What strain along [001] under uniaxial stress brings the band gap of V2ZnO6 (C2/m) to 2.17 eV? We accept anything within 0.01 eV and find it with vdW-DF-cx calculations in SIESTA 5.4.2. The crystal structures were relaxed beforehand with r2SCAN, and these calculations start from those structures. The list of possible settings is short: -2, -1, 0, +1 and +2 %. Nothing outside that list can be run.

A first run at 0 % gives 2.25 eV. That is too high, and from one run we can't tell which way to go. So we try −1 % as well, which gives 2.21 eV. A straight line through the two most recent points crosses the target at about −2.0 %. Running at the nearest setting, −2 %, gives 2.17 eV. This is close enough to 2.17 eV, and we can stop after three runs.